We have 9 films that contain lead and want one whose ionisation energy is 5.9 eV, give or take 0.1 eV. The ionisation energy is calculated with VASP at the revTPSS level, one crystal at a time. These calculations start from crystal structures that had been relaxed with another method, namely r2SCAN. Before we begin, it helps to look at the band gap of each candidate, known from earlier calculations.

```
candidate,crystal structure,film,band gap (eV)
PbS(001),rock salt,6.0 Å,1.8
SnPb2Se3(11-20),P-3m1,4.3 Å,1.4
PbSO3(010),P2_1/m,8.0 Å,2.7
PbTe(010),NiAs type,11.6 Å,0.5
Mg3SnPb2Se6(010),C2/m,18.5 Å,0.5
PbF2(001),Pnma,11.5 Å,4.4
Pb5SeS4(100),C2/m,12.3 Å,1.1
Pb3Se2S(001),Immm,19.2 Å,0.3
SnPb2Te2Se(100),Imm2,8.9 Å,0.6
```

Earlier results for films that contain lead show that those with a larger band gap mostly have a higher ionisation energy. We use this to guide our choice.

Our first calculation is for Pb3Se2S(001), and it gives 4.5 eV.

That is too low, so we pick a crystal with a larger band gap: PbSO3(010), whose band gap is 2.7 eV. It gives 6.0 eV.

This is close enough, so this crystal is our answer after two runs.